Among 13 crystals of four elements, one with an effective electron mass of 0.597 mₑ, within 0.020 mₑ, is to be found. Candidates are calculated one by one with LDA in Quantum ESPRESSO 7.5. Before these calculations, the structures were relaxed with a different method, r2SCAN.

For each candidate, the band gap is available from earlier calculations, as listed here.

| candidate | structure | band gap (eV) |
|---|---|---|
| CuSeCN | P6_3mc | 1.7 |
| ZnAlSbTe | R3m | 1.0 |
| Mg2Zn2SeS3 | Pmm2 | 2.0 |
| LiPbBO4 | I-4 | 1.4 |
| K4CdAsP | R3m | 0.6 |
| YScGaN3 | P3m1 | 0.7 |
| CsPbIBr2 | P4/mmm | 1.3 |
| Zr2Si2SO7 | Cm | 2.7 |
| BaZr2PbO6 | Pmm2 | 3.3 |
| MgSc4ZnSe8 | F-43m | 0.4 |
| Ba2ZrTiO6 | P4/mmm | 2.2 |
| CsPbI2Br | P4/mmm | 1.3 |
| Ba2TiSnO6 | P4/mmm | 2.4 |

Earlier calculations on crystals of four elements show that the effective electron mass mostly increases with the band gap. This rule, which we apply only to crystals of four elements, guides the choice. Our first choice is K4CdAsP, which gives 0.231 mₑ. This is too low, so we turn to a crystal with a larger band gap: CsPbIBr2, with 1.3 eV. It gives 0.168 mₑ. Contrary to the rule of thumb, CsPbIBr2 takes us further from the target. Other factors besides the band gap must play a role, and we carry on. Since the value is too low, we look for a larger band gap. Ba2ZrTiO6, at 2.2 eV, gives 0.594 mₑ. This crystal meets the requirement, and we stop here after three runs.